# Which of the crystals of space group P-4m2 reaches a chosen mean nearest-neighbour distance

We look among 13 crystals of space group P-4m2 for one whose mean nearest-neighbour distance equals 2.08 Å to within 0.02 Å. Each candidate in turn receives an rSCAN calculation in VASP. Each candidate comes with a known mean atomic mass, listed here.

| candidate | mean atomic mass (u) |
|---|---|
| Be2TeSe | 56.1 |
| ScNbO4 | 33.6 |
| GaAlAs2 | 61.6 |
| CdSnP2 | 73.3 |
| GaInSb2 | 107.0 |
| B2AsN | 27.6 |
| Mg3HgS4 | 50.2 |
| Zn2TeS | 72.6 |
| MgScGaC2 | 32.6 |
| GaBP2 | 35.6 |
| NiPdPt2Si2 | 101.9 |
| SiGe2Pb | 95.1 |
| Zr3HfO8 | 48.3 |

For crystals of space group P-4m2, previous results indicate that mean atomic mass and mean nearest-neighbour distance mostly rise together, so that a higher mean atomic mass points to a larger mean nearest-neighbour distance. This serves as a guide in the search.

A first calculation, for SiGe2Pb, returns 2.52 Å.

The value lies above the target. We therefore choose Zr3HfO8, with a lower mean atomic mass of 48.3 u, and obtain 2.07 Å.

This is the crystal the search looks for, and the search ends after two runs.